Runs in VASP 6.6.1 with PBEsol are used to find the biaxial strain in the (0001) plane at which the mean nearest-neighbour distance of MgSiO3 (R-3) comes to 1.80 Å, to within 0.01 Å. Runs are possible only at -1.5, 0, +1.5 and +3 %.

A first run is made at 0 %. It gives 1.82 Å. The value so far is too high. Since stretching a crystal usually moves its atoms apart, the next setting is -1.5 %, on the side this points to. It gives 1.80 Å. That meets the target of 1.80 Å within the tolerance, so no further runs are needed.